Calculations with PBEsol in Quantum ESPRESSO are used to determine the pressure at which GaSb (zinc blende) reaches an elastic constant C11 of 86.39 GPa, allowing a deviation of 0.50 GPa. Calculations are available only at 0, 0.5, 1 and 2 GPa, so the answer can be given only in terms of these settings.

Starting at 0 GPa, the first run returns 80.68 GPa. The opening run used a setting at the limit of the range, and its value turned out to be too low. This left only one side of the range open, so the search moved on to 0.5 GPa, where the value was 83.66 GPa.

Drawing a straight line through the two most recent runs places the target at roughly 0.96 GPa, so the next run is made at the nearest available setting, 1 GPa, and gives 86.21 GPa. Since this agrees with the target of 86.39 GPa within the tolerance, no further runs are needed.